Which strain along a shortest lattice vector under uniaxial stress gives ZrHfS4 (single layer) a minimum direct gap of 2.17 eV? The tolerance is 0.01 eV. Runs with HSE06@PBE in GPAW 26.7.0 settle this. Relaxation of the structures was done separately, with PBEsol. Runs are available only at the following settings: 0, +0.8, +1.6 and +2.4 %.

Run one is at 0 %. It gives 2.09 eV. The first setting tried was the outermost one available. The value it produced was too low. Only one direction is left open. The next run uses +0.8 % and returns 2.12 eV.

By a linear estimate, the target lies near +2.13 %. The next run uses +2.4 %, which is nearest. It gives 2.17 eV. This lies within the tolerance, and the search ends.